The task is to find the share of B replaced by Ga that brings the mean nearest-neighbour distance of InB2N3 (P6_3/mcm) to 1.7707 Å, within 0.0200 Å. Each run is a calculation with rev-vdW-DF2 in VASP. Only the settings 0, 25, 50, 75 and 100 % can be computed. Values between them are not available.

The first setting is 50 %. It gives 1.6280 Å. The value is below the target. The direction to move is not yet known, so we try 0 %. The result is 1.5665 Å. The value moved away from the target. We therefore turn to 75 %, on the opposite side. The result is 1.7584 Å. The result is close enough to 1.7707 Å. The search is complete after three runs.

The table below lists all runs described above, in the order in which they were made.

| share replaced (%) | mean nearest-neighbour distance (Å) |
|---|---|
| 50 | 1.6280 |
| 0 | 1.5665 |
| 75 | 1.7584 |